The question: at which biaxial strain in the (001) plane does the in-plane stress of Na2Mg2CS (P4mm) reach 1.27 GPa, within 0.10 GPa? Calculations with PBEsol in SIESTA answer it. Runs are available only at -1.5, -0.75, +0.75 and +1.5 %.

We begin at -0.75 %. The result is -0.70 GPa. So far the value is too low. We know that more stretching needs more tensile stress. The search therefore moves to +0.75 %. The result is 0.66 GPa. A straight line through the last two runs reaches the target at about +1.42 %. The nearest available setting is +1.5 %. It gives 1.25 GPa. The result is close enough to 1.27 GPa. The search is complete after three runs.

Below, each run appears once, in the order in which it was made.

```
strain (%)  in-plane stress (GPa)
-0.75                       -0.70
0.75                         0.66
1.5                          1.25
```